At which strain along [111] under uniaxial stress would the band gap of BP (zinc blende) come to 1.04 eV, within 0.02 eV? This was determined by TPSS calculations in Quantum ESPRESSO. The geometries had been relaxed with a different method, PBEsol, prior to these calculations. Only the settings -3, -2, -1 and 0 % were available for the runs.

The search began at 0 %, which gave 1.37 eV.

A value that was too high came from the first run, which had used the setting at the end of the range. The search therefore continued with -2 % on the only side left, and this run gave 1.18 eV.

A linear estimate from the last two runs put the target at about -3.5 %, so the next run was made at the nearest available setting, -3 %. It gave 1.05 eV.

This was within the tolerance of the target, and the search ended after three runs.